## Locating a given ionisation energy among single layers that contain chlorine

The question addressed was which of 9 single layers that contain chlorine would have an ionisation energy of 5.454 eV with a tolerance of 0.100 eV. Calculations with HSE06@PBE in GPAW were performed on one candidate at a time. The atomic positions and cell shapes were taken from an earlier relaxation with PBEsol.

Values of the band gap for each candidate were available from earlier calculations and are listed in the following table.

| candidate | band gap (eV) |
|---|---|
| MgCl2 | 7.494 |
| ZrCl2 | 1.543 |
| In4BrCl3 | 3.142 |
| MgCdICl3 | 4.418 |
| NbAgCl6 | 3.021 |
| CdBiSe2Cl | 1.452 |
| CaCl2 | 7.598 |
| ZnHgCl4 | 4.016 |
| LiBiCl4 | 3.837 |

In earlier results for single layers that contain chlorine, crystals whose band gap was larger mostly also had a higher ionisation energy. Candidates were chosen with this in mind.

1. For ZrCl2, the first candidate, the calculated ionisation energy was 4.005 eV.
2. Being too low, the result led to the choice of In4BrCl3, a crystal with a larger band gap of 3.142 eV, which yielded 5.461 eV.

With this result the search was complete, as the crystal met the target.